The aim is a change in volume per atom of −7.0 % for BiFeO3 (R3c), within 0.3 %, by changing the pressure. Each setting was calculated with PBEsol, using VASP. One thing to be aware of is that the setting cannot be varied freely. Runs are possible at 2.5, 5, 7.5 and 10 GPa and at no other values.

The first run, at 2.5 GPa, gives −2.1 %. Starting at an extreme setting has a useful consequence here: the value was too high, so every remaining candidate lies on the same side. The next run used 7.5 GPa and returned −5.7 %. A linear estimate from the last two runs suggests 9.3 GPa. I ran the nearest available setting, 10 GPa, and got −7.2 %. This is close enough to the target of −7.0 %, and the search ends after three runs.